### Finding a crystal with a target ionisation energy among films with (001) faces

Goal: find, among 13 films with (001) faces, one with an ionisation energy of 4.9 eV (±0.2 eV). Each candidate is calculated in turn with HSEsol in VASP. All structures had been relaxed with PBE before these runs.

The band gap of every candidate is already known from previous calculations:

| candidate | crystal structure | film | band gap (eV) |
|---|---|---|---|
| Si(001) | diamond | 13.7 Å, H-capped | 1.61 |
| Ba2Sr3O5(001) | – | 13 Å, Ba at the surface | 2.17 |
| ZrTiO4(001) | P2/c | 10.3 Å | 3.78 |
| SiGe(001) | Pnma | 10.3 Å, H-capped | 1.27 |
| YScN2(001) | – | 9 Å, Y at the surface | 1.00 |
| MgGeO3(001) | C2/c | 10.3 Å | 3.75 |
| SrO(001) | – | 13 Å, Sr at the surface | 3.55 |
| SnTe(001) | rock salt | 16.0 Å | 0.57 |
| Sr3Ca2O5(001) | – | 13 Å, Ca at the surface | 4.05 |
| BaMgAg2O4(001) | – | 9 Å, Mg at the surface | 1.89 |
| ScN(001) | – | 9 Å, Sc at the surface | 1.01 |
| Ge5Sn(001) | C2/m | 10.7 Å, H-capped | 1.08 |
| ScInN2(001) | – | 9 Å, In at the surface | 1.21 |

The choice uses a trend from earlier results for films with (001) faces: where the band gap is larger, the ionisation energy is mostly higher too. BaMgAg2O4(001) goes first and gives an ionisation energy of 6.3 eV. Above the target. A smaller band gap is tried with SnTe(001) (0.57 eV), which gives 4.5 eV. A linear estimate from the last two points gives a band gap of about 0.86 eV. YScN2(001) (1.00 eV) is nearest and gives 2.8 eV. That went against the rule of thumb: YScN2(001) is further from the target, so more than the band gap matters. As the value fell short of the target, Si(001), whose band gap is larger at 1.61 eV, was calculated next and gave 5.3 eV. By a linear estimate the target needs a band gap of about 1.51 eV. I ran SiGe(001) (1.27 eV), the nearest remaining, and got 4.8 eV. So this one matches 4.9 eV, and the search ends here.